## Target maximum zone-centre phonon frequency without LO shift for SrHgPBr (Pmm2), varying the strain along [010] under uniaxial stress

Goal: find the strain along [010] under uniaxial stress at which the maximum zone-centre phonon frequency without LO shift of SrHgPBr (Pmm2) reaches 325.5 cm⁻¹, within 0.5 cm⁻¹. Calculations with PBE+D3(BJ) in VASP 6.6.1 answer this. We can run at -2, -1, 0, +1 and +2 %, nothing in between.

A first calculation at 0 % yields 328.0 cm⁻¹. That is too high, and one run does not show which way to go, so a second run is made at -1 %. It gives 325.6 cm⁻¹. The search ends with this run, as the result lies within the tolerance.